The task is to find the shear strain between [100] and [001] at which TiTaMo (Imma) has a mean nearest-neighbour distance of 2.6939 Å, to within 0.0010 Å. Calculations with PBEsol, performed in VASP, provide the answer. Each run must use one of the following settings: 0, +1.8, +3.6 and +5.4 %.

The first run, at 0 %, gives 2.7125 Å. An initial value above the target, obtained at the limit of the range, left settings on only one side to try. Next was +1.8 %: 2.7033 Å. A linear estimate from the last two runs places the target near +3.6 %. We therefore run at +3.6 %, the closest setting available, and obtain 2.6943 Å. This result lies within the tolerance of the target, and the search ends here.